The task is to find the shear strain between [001] and [100] at which WSi2 (I4/mmm) has a mean nearest-neighbour distance of 2.5738 Å, within 0.0008 Å. Calculations with r2SCAN, run in VASP 6.6.1, provide the answer. The available runs cover 0, +1.8, +3.6 and +5.4 % and nothing in between.

We start at +3.6 % and obtain 2.5809 Å. That is too high, and a single run does not show which way to go, so a second run follows at 0 %. It gives 2.5894 Å.

A linear estimate based on the last two runs lands at about +6.6 %, so the next run uses +5.4 %, the nearest available setting. It gives 2.5744 Å. This lies close enough to the target to end the search.